### The shear strain between [110] and [001] at which YAl2GaN4 (P-42m) reaches a target mean nearest-neighbour distance

We searched for the shear strain between [110] and [001] at which the mean nearest-neighbour distance of YAl2GaN4 (P-42m) equals 1.968 Å to within 0.001 Å. All runs used PET-MAD-S 1.6 as implemented in UPET. Calculations are available only at 0, +1.8, +3.6 and +5.4 %.

The starting point was 0 %, which gave 1.972 Å. The search began at an extreme setting. That run gave a value above the target. All remaining candidates therefore lie on one side. The next run, at +3.6 %, gives 1.964 Å. A straight line through the last two runs reaches the target at about +1.8 %. The nearest available setting is +1.8 %, which gave 1.968 Å. This meets the tolerance. In total, the search required three runs.

The table that follows reports each run in the order of calculation.

```
strain (%),mean nearest-neighbour distance (Å)
0,1.972
3.6,1.964
1.8,1.968
```